The question now is which of 11 crystals that contain molybdenum has a shear modulus of 57.32 GPa, to within 5.00 GPa. I calculate the shear modulus with PET-OMAD-S in UPET 0.3.1, one candidate at a time.

From earlier calculations I already know the formation energy of each candidate:

```
candidate         formation energy (eV/atom)
TaNb2MoC2 (P3m1)                      -0.484
TaMo2 (I4/mmm)                        -0.148
TiRu2Mo (P4/mmm)                      -0.270
TaMoN2 (Pmm2)                         -0.948
TaMoC2 (P-3m1)                        -0.197
HfMo2CN2 (P3m1)                       -0.634
TaNbMo2 (Cmmm)                        -0.076
MoGe2 (I4/mmm)                        -0.243
TiTaMo2 (Pmmm)                        -0.080
VMo3N4 (P-6m2)                        -0.770
HfMo5N6 (C2/m)                        -0.771
```

Earlier results tell me that, for crystals that contain molybdenum, the shear modulus mostly goes down when the formation energy goes up. This guides which candidate I try next.

The first candidate is HfMo5N6. It gives 187.57 GPa. That is too high, so I turn to a crystal with a higher formation energy: TaNbMo2, at -0.076 eV/atom. It gives 60.05 GPa. That meets the target 57.32 GPa within the tolerance, so the search ends with this crystal.